### The thickness of a film with (100) faces needed for a given surface energy of ZrO2 (P4_2/nmc)

For ZrO2 (P4_2/nmc), the task is to find the thickness of a film with (100) faces at which the surface energy comes to 1.06 J/m², give or take 0.02 J/m². The runs were done with SevenNet-l3i5 in SevenNet. Since the calculations can only be done at 5.4, 9.1, 12.7 and 16.3 Å, the question really comes down to which of these settings gets closest.

I started at 5.4 Å, which gives 1.53 J/m².
Starting at an extreme setting has a useful consequence here: the value was too high, so every remaining candidate lies on the same side. The next run used 12.7 Å and returned 1.12 J/m².
The direction was right and the step too small, so the next run goes further, to 16.3 Å, with the result 1.05 J/m².
That is close enough to 1.06 J/m², so no further runs were needed.